## Which biaxial strain in the (001) plane gives Ge2SiN4 (I-42d) the minimum direct gap we want?

Calculations with PBEsol, run in Quantum ESPRESSO, are used here to find the biaxial strain in the (001) plane that brings the minimum direct gap of Ge2SiN4 (I-42d) to 2.360 eV within 0.030 eV. The calculations can only be run at a fixed set of settings: -2, -1, 0, +1 and +2 %.

A first calculation is made at 0 %. It returns 2.665 eV. Too high, then. To learn which way the value moves, a second calculation at -1 % follows, and it yields 2.803 eV. By a linear estimate from the last two runs, the target lies near +2.2 %. The run at +2 %, the nearest setting available, gives 2.363 eV. With that, the target of 2.360 eV is met within the tolerance after three runs.